## ZrO2 (I4_1/amd): setting the minimum direct gap by biaxial strain in the (001) plane

Sought here is the biaxial strain in the (001) plane that gives ZrO2 (I4_1/amd) a minimum direct gap of 4.64 eV within 0.02 eV. The values come from r2SCAN in the unnamed plane-wave code. At settings other than -1, 0, +1 and +2 %, no runs can be done.

The search begins at -1 %, with a result of 4.81 eV. With the first run at a limit of the range and its value too high, the remaining choices all lie on one side. The run at 0 % yields 4.71 eV. A straight line through the last two runs reaches the target at about +0.7 %. The nearest available setting, +1 %, gives 4.60 eV. Neither 0 % nor +1 % hits the target of 4.64 eV within the tolerance, although the two neighbouring settings bracket it. With 4.60 eV, +1 % comes closest. On a straight line between their results, the target falls at about +0.6 %.